### Setting the share of Cd replaced by Hg to get the target Young's modulus for Cd8Te6SeS (Pmm2)

To see where the Young's modulus of Cd8Te6SeS (Pmm2) comes to 45.90 GPa within 0.80 GPa, I varied the share of Cd replaced by Hg and calculated each case with Stillinger-Weber in LAMMPS 22 Jul 2025. The settings available to me are 0, 37.5, 50, 75 and 100 %, and nothing in between.

I began with 75 %, which gave 44.10 GPa. That is too low, and from one run I couldn't tell which way to go, so I tried 50 % next. It gave 48.14 GPa. I could not find a setting within the tolerance. The target, 45.90 GPa, lies between what I got for 50 % and for 75 %, which are next to each other in the list. 75 % is closer, with 44.10 GPa, and linear interpolation suggests the target would be reached near 64 %.